Search over biaxial strain in the (001) plane for a chosen volume per atom in Al5Ag3 (P4/mmm)

The volume per atom of Al5Ag3 (P4/mmm) is to be brought to 17.065 Å³ (tolerance 0.020 Å³) by varying the biaxial strain in the (001) plane. Each run uses EAM in LAMMPS 22 Jul 2025. The calculations can be done at 0, +1, +2 and +3 % and at no other settings.

Run 1, at +2 %, gives 16.940 Å³. With the value too low, +3 % is taken next, since stretching a crystal usually gives it more volume. Obtained: 17.066 Å³. The target was 17.065 Å³, and this result is within tolerance. Done. By interpolation between the runs, the exact value 17.065 Å³ corresponds to about +2.99 %.